For GeSn2C (P-4m2), we look for the pressure at which the maximum zone-centre phonon frequency without LO shift equals 516.38 cm⁻¹ within 2.00 cm⁻¹. Each run uses r2SCAN in the unnamed code. The setting must come from the list 0, 1.5, 3 and 6 GPa, as these are the only values at which a run is possible.

The first run, at 0 GPa, gives 479.24 cm⁻¹. With the first run at the outermost setting and its value too low, all remaining settings lie on a single side. The calculation therefore continues with 1.5 GPa, which yields 489.16 cm⁻¹. Drawing a straight line through the last two results, we expect the target at about 5.6 GPa. The nearest setting we can use is 6 GPa, which yields 515.79 cm⁻¹. This meets the target 516.38 cm⁻¹ within the tolerance and ends the search after three runs.